Goal: the strain along [0001] under uniaxial stress at which the onset of strong absorption of Bi2TeSe2 (R-3m) reaches 1.863 eV, within 0.004 eV. Calculations use HSE06+D3 in VASP 6.6.1. The available settings are 0, +1.2, +2.4 and +3.6 %. No others can be run.

Run 1, at +3.6 %: 1.891 eV. An extreme setting was used for the first run. The value it gave was too high. The search can only move one way from there. +2.4 % came next. It gave 1.864 eV. This is within the tolerance. The search ends here.